Screening crystals that contain antimony for a wanted minimum direct gap

We are looking for a crystal among 11 crystals that contain antimony with a minimum direct gap of 2.078 eV, give or take 0.080 eV. Each candidate is calculated in turn with LDA in ABINIT 10.8.3. The structures used here come from an earlier relaxation with PBEsol. Here are the candidates with their known mean atomic mass:

| candidate | structure | mean atomic mass (u) |
|---|---|---|
| Ba2BiSbO6 | R-3 | 70 |
| Cs3Sb | Fm-3m | 130 |
| Sr2AlSbO6 | Fm-3m | 42 |
| KSbO3 | R-3 | 42 |
| VFeSb | half-Heusler | 76 |
| NaSbN2 | R-3m | 43 |
| GaAlSb2 | I-42d | 85 |
| Al4SbAsP2 | Pmm2 | 46 |
| AlSb | wurtzite | 74 |
| Al2GaSb3 | I-4m2 | 81 |
| GaAlSb2 | P-4m2 | 85 |

To choose among the candidates, we lean on earlier results for crystals that contain antimony. In those, a higher mean atomic mass mostly came with a smaller minimum direct gap. The first candidate, NaSbN2, gives 1.912 eV. The result is below the target, so we move to a lower mean atomic mass and try Sr2AlSbO6, at 42 u. It gives 2.127 eV. So this crystal matches within the tolerance, and the search stops here.